Finding the pressure that gives Se2C (Pnma) a chosen band gap

Calculations with LDA in VASP are used to find the pressure at which the band gap of Se2C (Pnma) comes to 1.6 eV, within 0.1 eV. The atomic positions and cell shapes were taken from HSE06+D3 relaxations done beforehand. The available runs cover 0, 2, 4 and 8 GPa and nothing in between.

Starting from 4 GPa, the calculation gives 1.2 eV. The value is below the target. One point gives no direction, so we try 0 GPa next and get 2.3 eV. A straight line through the last two runs reaches the target at about 2.5 GPa. The nearest available setting is 2 GPa, which gives 1.6 eV. The value meets the target of 1.6 eV within the tolerance. The search is complete after three runs.